## Search among sheets that contain zirconium for a target ionisation energy

Among 10 sheets that contain zirconium, one with an ionisation energy of 7.1 eV, within 0.1 eV, was sought. Candidates were calculated one after another with LDA in GPAW 26.7.0. The geometries came from an earlier relaxation with r2SCAN+D3(BJ). For reference, the candidates' band gaps from earlier calculations were as follows.

```
candidate,form,band gap (eV)
Zr2Se3S,3 layers,0.31
ZrHfSe2S2,single layer,0.56
ZrHfSe3S,3 layers,0.37
ZrSn3S8,2 layers,0.59
ZrPbBr6,2 layers,2.60
ZrHfSn2S8,2 layers,1.12
ZrSn3Se8,2 layers,0.18
ZrSe3,single layer,0.44
Zr2Hf3S10,2 layers,0.94
Zr2HfSe6,3 layers,0.36
```

Earlier results for sheets that contain zirconium showed that those with a larger band gap mostly had a higher ionisation energy. This trend guided the choice of candidates. The first candidate was Zr2Se3S, with a calculated ionisation energy of 5.9 eV. Below target, so the search moved to a larger band gap: ZrPbBr6 (2.60 eV) gave 7.1 eV. It matched 7.1 eV within the tolerance, which identified it as the crystal looked for. The search took two runs.